**Picking one of the crystals of space group I-42m by its band gap**

This page tracks a search through 9 crystals of space group I-42m for a band gap of 1.44 eV within 0.05 eV, with each candidate calculated separately in the unnamed plane-wave code at the r2SCAN level. Earlier calculations already give the formation energy of each candidate, as listed in the table below.

\begin{tabular}{lr}
\hline
candidate & formation energy (eV/atom) \\
\hline
Cu2HgSiTe4 & -0.150 \\
Sc2CuAgS4 & -1.345 \\
CaRu4Sn6 & -0.268 \\
Be3CoO4 & -2.407 \\
Al4GeSb2Te & -0.266 \\
KAg2AsO4 & -1.149 \\
HfZnCu2S4 & -0.964 \\
Si3Ge4Sn & 0.041 \\
Cu2ZnSnS4 & -0.591 \\
\hline
\end{tabular}

The choice is guided by a pattern seen in earlier results for crystals of space group I-42m: a higher formation energy mostly comes with a smaller band gap.

Starting with Si3Ge4Sn, the band gap is 0.70 eV. Below target. A candidate with a lower formation energy is taken: HfZnCu2S4, formation energy = −0.964 eV/atom, giving 1.47 eV. With this result the search is complete, as this crystal is the one we set out to find.